Target: a mean nearest-neighbour distance of 2.6134 Å for Ru (hcp), within 0.0040 Å. The biaxial strain in the (11-20) plane is varied in MACE-MPA-0 runs with MACE. The only available settings are -3.6, -2.4, -1.2 and 0 %.

First run at -3.6 %: 2.5922 Å. Because stretching a crystal usually moves its atoms apart, a value that is too low points to -1.2 % as the next setting. It gives 2.6387 Å. The linear estimate from the last two runs is about -2.5 %, so the next run is at -2.4 %, the nearest setting: 2.6142 Å. With this result inside the tolerance, the search is complete.